### Adjustment of pressure for a prescribed volume per atom of TaSbAs2Cl2 (P3m1)

The pressure at which the volume per atom of TaSbAs2Cl2 (P3m1) comes to 20.7 Å³, within 0.2 Å³, is sought. Calculations were performed with PBE+D3(BJ) in VASP. No settings other than 0, 2, 4 and 8 GPa were considered in the calculations.

The first run, at 0 GPa, gives 22.6 Å³. The next run used 2 GPa, which gave 21.5 Å³. This setting was chosen on the side indicated by physics, since pressure lowers the volume per atom and the preceding value was too high. The last two runs, joined by a straight line, place the target at about 3.5 GPa. At 4 GPa, the nearest setting available, 20.7 Å³ is obtained. The target 20.7 Å³ is thereby reached within the tolerance, and no further runs were made.